Find the biaxial strain in the (001) plane at which ZnF2 (rutile) has an isotopically pure lattice thermal conductivity at 300 K of 6.98 W/(m K), within 0.08 W/(m K). The runs use PET-OMAD-S in UPET 0.3.1. Runs are possible only at 0, +1, +2 and +3 %.

The first run, at 0 %, gives 7.28 W/(m K). An end setting was used first and its value is too high. Only one side is left to search, and +1 % comes next, with 6.98 W/(m K). This is within the tolerance, and the search stops here, after two runs.